### The lattice parameter a across crystals of the NiAs type: finding a match

Which of 9 crystals of the NiAs type has a lattice parameter a of 4.0281 Å, give or take 0.0300 Å? To answer this, we calculate the lattice parameter a of one candidate after another, using PBE in Quantum ESPRESSO.

The following table shows the known mean atomic mass of all candidates.

| candidate | mean atomic mass (u) |
|---|---|
| GaP | 50.35 |
| TiTe | 87.73 |
| PtTe | 161.34 |
| WN | 98.92 |
| GeSn | 95.67 |
| PdTe | 117.01 |
| NbAs | 83.91 |
| NiTe | 93.15 |
| ZnAu | 131.18 |

Among crystals of the NiAs type, earlier results show that the lattice parameter a is mostly larger when the mean atomic mass is higher, which gives us a sensible order in which to test the candidates. Our first choice is TiTe. Its lattice parameter a is 3.6966 Å. That falls short of the target, so we move to WN, which has a higher mean atomic mass of 98.92 u. The calculation gives 2.8500 Å. The rule of thumb fails for WN, whose result lies further from the target than before. The mean atomic mass alone does not settle the matter, and we carry on. Since we are below the target, the next candidate should have a higher mean atomic mass. We choose PtTe, whose mean atomic mass is 161.34 u, and get 4.2950 Å. Since we are above the target, the next candidate should have a lower mean atomic mass. We choose ZnAu, whose mean atomic mass is 131.18 u, and get 4.0270 Å. The search among the crystals is complete, since this one meets the target of 4.0281 Å.